We look for the shear strain between [001] and [110] at which AlP (zinc blende) has a minimum direct gap of 4.085 eV, within 0.006 eV. The runs use G0W0@PBE in VASP 6.6.1. The relaxed structures come from PBEsol. We can only run the calculations at 0, +0.75, +1.5 and +2.25 %.

First run: 0 %, giving 4.162 eV.

After a first run at the end of the range that came out too high, only one direction is left. +0.75 % gives 4.127 eV.

A straight line through the last two points gives about +1.65 %. The nearest available setting is +1.5 %. It yields 4.084 eV.

The value is close enough. The search ends after three runs.

The following table gives every run in sequence.

```
strain (%)	minimum direct gap (eV)
0	4.162
0.75	4.127
1.5	4.084
```